Si2GeO6 (C2): the biaxial strain in the (100) plane required for a given volume per atom

The question was at which biaxial strain in the (100) plane the volume per atom of Si2GeO6 (C2) reaches 13.57 Å³, within 0.03 Å³. It was answered by calculations with rigid-ion Morse in LAMMPS. Runs can only be carried out at the following settings: -0.8, 0, +0.8 and +1.6 %.

A first run was made at 0 % and gave 13.74 Å³. So far the value is too high. The next setting, −0.8 %, was picked on the side indicated by the fact that stretching a crystal usually gives it more volume, and it gave 13.57 Å³. This agrees with the target of 13.57 Å³ within the tolerance. In total, two runs were made.